A series of r2SCAN calculations in the unnamed plane-wave code was undertaken to establish the strain along [001] under uniaxial stress at which the volume per atom of Ca2SnO4 (Pbam) lies within 0.005 Å³ of 12.925 Å³. Calculations can be carried out only at the following settings: -1.5, -1, -0.5 and 0 %.

The initial run was made at 0 % and produced 13.019 Å³. Because stretching a crystal usually gives it more volume, a value that is too high indicates which side of the range to pursue. The run at -1 % was chosen on that basis and yields 12.959 Å³. On a straight-line estimate through the last two results, the target lies at about -1.57 %. The next run was therefore made at -1.5 %, the nearest possible setting, and gave 12.928 Å³. The tolerance is met, and the search is accordingly closed.